We are looking for a crystal among 15 crystals that contain aluminium whose bulk modulus is 153 GPa to within 6 GPa. The bulk modulus is calculated for one candidate after another, using PET-OMat-S in UPET 0.3.1. We begin with what earlier calculations tell us: the formation energy of every candidate, shown in the table below.

| candidate | structure | formation energy (eV/atom) |
|---|---|---|
| AlGa4InSb6 | Cm | -0.13 |
| Al4Cu2AsPSe4 | C222 | -0.59 |
| Ti5Al10Rh | P4mm | -0.47 |
| HfAlC2 | P4/mmm | -0.12 |
| AlIn3Bi2As2 | Cm | -0.10 |
| AlB3AsN3 | Cm | -0.52 |
| HfTi3AlN3 | P-3m1 | -1.45 |
| AlIr | CsCl type | -0.95 |
| AlInBSb3 | Cc | 0.16 |
| MgZr4AlC2 | P-6m2 | -0.60 |
| AlSb | wurtzite | -0.14 |
| Ti2AlGa | Cmmm | -0.44 |
| Sc3Al3Ga2In3BN12 | P3 | -0.81 |
| AlGaIn4As3P3 | Cm | -0.28 |
| Al3GaIn2P6 | P3m1 | -0.43 |

Our choice was guided by earlier results for crystals that contain aluminium, which show that those with a higher formation energy mostly have a lower bulk modulus. Our first choice is MgZr4AlC2, with a calculated bulk modulus of 96 GPa. That is too low. The next candidate should have a lower formation energy, so we choose AlIr, with -0.95 eV/atom, and obtain 229 GPa. Drawing a straight line through the last two results, we expect the target near a formation energy of -0.75 eV/atom. The closest remaining candidate is Sc3Al3Ga2In3BN12 (-0.81 eV/atom), which yields 153 GPa. This crystal is therefore the one we set out to find, with 153 GPa as the target, and no further candidates needed checking.